For PtS2 (single layer), the biaxial strain in its plane is sought at which the maximum zone-centre phonon frequency without LO shift comes to 325 cm⁻¹ (within 1 cm⁻¹). The runs use PBE in CP2K. The accessible settings are limited to 0, +1.2, +2.4 and +4.8 %.

At 0 % the first run gives 336 cm⁻¹. Since the first run sat at one end of the range and came out too high, only the settings on the opposite side are left. +1.2 % is next and gives 331 cm⁻¹. A straight line through the last two runs reaches the target at about +2.6 %. The nearest available setting is +2.4 %, which gives 325 cm⁻¹. The result is close enough to 325 cm⁻¹, and the search is complete after three runs.